The task here is to find the biaxial strain in the (0001) plane at which the mean nearest-neighbour distance of ZnCdSeS (P3m1) comes to 2.460 Å, within 0.001 Å. We answer it by calculation with r2SCAN in VASP. For this question the available settings are -0.75, 0, +0.75 and +1.5 %, and the answer must be drawn from among them.

At 0 %, the starting point, the result is 2.454 Å. The value so far is too low. Since stretching a crystal usually moves its atoms apart, the next setting lies on the side that corrects this, and it is +0.75 %. It gives 2.460 Å. With this result inside the tolerance, the search is complete. It took two runs.